Tuning the mean nearest-neighbour distance of ZnNiSe2 (R-3m) by biaxial strain in the (0001) plane

This search varies the biaxial strain in the (0001) plane for ZnNiSe2 (R-3m). The target is a mean nearest-neighbour distance of 2.4849 Å, give or take 0.0009 Å. The calculations use PBEsol in GPAW. Calculations can be done for -2.4, -1.6, -0.8 and 0 % and for no other setting.

First run: at 0 %, the value is 2.4981 Å.

The value so far is too high. We know that stretching a crystal usually moves its atoms apart. This points to -1.6 % as the next setting. It gives 2.4855 Å. This is close enough to the target of 2.4849 Å. The search is complete.